Target: a mean nearest-neighbour distance of 2.9677 Å for LaAgSb2 (P4/nmm), within 0.0030 Å. Setting to vary: pressure. Each value is calculated with PBEsol in Quantum ESPRESSO. Runs are possible only at 0, 2, 4 and 8 GPa.

At 0 GPa, the first run gives 3.0048 Å.

The value so far is too high. Since pressure usually brings the atoms closer together, the next setting is 2 GPa. It gives 2.9852 Å.

The linear estimate from the last two runs is about 3.8 GPa. We take 4 GPa, the closest available setting. The result is 2.9675 Å.

This is within the tolerance. The search ends after three runs.

The table sums up the runs. The rows follow the order of calculation.

| pressure (GPa) | mean nearest-neighbour distance (Å) |
|---|---|
| 0 | 3.0048 |
| 2 | 2.9852 |
| 4 | 2.9675 |